# Finding the right uniaxial strain along z for a chosen volume per atom in Ga2O3 (corundum)

The question is simple: for which uniaxial strain along z does the volume per atom of Ga2O3 (corundum) come to 9.92 Å³, within a margin of 0.02 Å³? Calculations with PBE in the unnamed plane-wave code supply the answer. The choice is limited, as the calculations can be carried out only at -3, -2.25, -1.5, -0.75 and 0 %.

At 0 %, the starting point, the result is 10.06 Å³. Because stretching a crystal usually gives it more volume, a value that is too high points towards -1.5 %. Running that setting yields 9.91 Å³.

That is within the tolerance, so the search stops here. Between the runs, an interpolation puts exactly 9.92 Å³ at about -1.400 %.